The pressure at which NbRu3O8 (Cmmm) reaches a target density

At which pressure does the density of NbRu3O8 (Cmmm) come to 6.677 g/cm³, within 0.010 g/cm³? We determine this with PBE in VASP. The available settings are 0, 2, 4 and 6 GPa, and no others.

The search begins at 0 GPa, where the result is 6.593 g/cm³. The value so far is too low. Since pressure raises the density, the next run moves to 2 GPa, which gives 6.646 g/cm³. A linear estimate from the last two runs places the target near 3.2 GPa. We run at 4 GPa, the closest setting available, and obtain 6.698 g/cm³. The search ends without a match. Between 2 GPa and 4 GPa the results pass 6.677 g/cm³, but neither is close enough. The best of them is 4 GPa, which gives 6.698 g/cm³. Interpolating linearly between the two results gives roughly 3.2 GPa for the target.